**Identifying which of the crystals of the CdI2 type that contain chlorine meets a set band gap**

Calculations with rVV10 in the unnamed plane-wave code were run on one candidate at a time to find which of 8 crystals of the CdI2 type that contain chlorine had a band gap of 0.56 eV, within 0.09 eV. Earlier calculations had already given volume per atom for every candidate. These values are listed below.

```
candidate	volume per atom (Å³)
MnCl2	22.8
MgCl2	22.3
VCl2	21.7
CoCl2	20.7
FeCl2	21.0
SnCl2	29.9
GeCl2	25.9
TiCl2	19.9
```

Earlier results for crystals of the CdI2 type that contain chlorine showed that those with a larger volume per atom mostly had a larger band gap. This guided the choice of candidates.

The search began with MnCl2, whose band gap came out as 1.55 eV. The value was too high. The search moved to a smaller volume per atom with CoCl2 (20.7 Å³), which gave 0.50 eV. The target was met by CoCl2, at 0.50 eV, after two runs in total.